Selecting from crystals that contain phosphorus by density

Goal: among 13 crystals that contain phosphorus, a crystal with a density of 5.02 g/cm³ (within 0.10 g/cm³). Each candidate was run singly with LDA in CP2K. Known beforehand, the mean atomic mass of each candidate is listed below.

\begin{tabular}{lr}
\hline
candidate & mean atomic mass (u) \\
\hline
ZnSiP2 (I-42d) & 38.9 \\
InPO3 (R3m) & 38.8 \\
AgPN2 (I-42d) & 41.7 \\
Hg6As3P (R-3m) & 145.9 \\
Ga6AsP5 (P-4m2) & 54.0 \\
GaIn2AsP2 (P3m1) & 72.7 \\
Al6PN5 (P-6m2) & 21.9 \\
Ga2SbP (P4/mmm) & 73.0 \\
AlGa2InAsP3 (Cm) & 56.1 \\
Al6As3PN2 (P31m) & 37.1 \\
AlGa2In2P5 (R3m) & 55.1 \\
In2AsP (P3m1) & 83.9 \\
AlGaIn2As2P2 (Cmm2) & 67.3 \\
\hline
\end{tabular}

The next candidate was chosen using earlier results for crystals that contain phosphorus, in which a higher mean atomic mass mostly came with a higher density.

The first crystal calculated was AlGa2InAsP3, with a result of 4.32 g/cm³. Too low, so a crystal with a higher mean atomic mass was taken next: AlGaIn2As2P2 (mean atomic mass 67.3 u). It gave 4.76 g/cm³. Linear estimate from the last two results: target at a mean atomic mass of about 73.9 u. Closest remaining candidate was Ga2SbP (73.0 u). Result: 6.15 g/cm³. Since the value was too high, the next candidate needed a lower mean atomic mass. GaIn2AsP2, at 72.7 u, was run and gave 5.03 g/cm³. Its result lay within the tolerance, so this was the crystal looked for. The search ended after four runs.